Search over strain along [001] under uniaxial stress for a target transverse strain in B2AsN (P-4m2)

We search for the strain along [001] under uniaxial stress at which the transverse strain of B2AsN (P-4m2) reaches −0.295 % within 0.030 %, using HSE06 calculations in VASP. The available settings are limited to -1.6, -0.8, +0.8 and +1.6 %.

The first run, at −1.6 %, gives 0.352 %. We know that a crystal that is stretched in one direction usually shrinks across it. As the present value is too high, the search continues with −0.8 % and obtains 0.173 %. The last two runs define a straight line that meets the target at about +1.29 %. We therefore calculate at +1.6 %, the nearest option, which gives −0.308 %. The search therefore ends after three runs, since the result falls within the tolerance.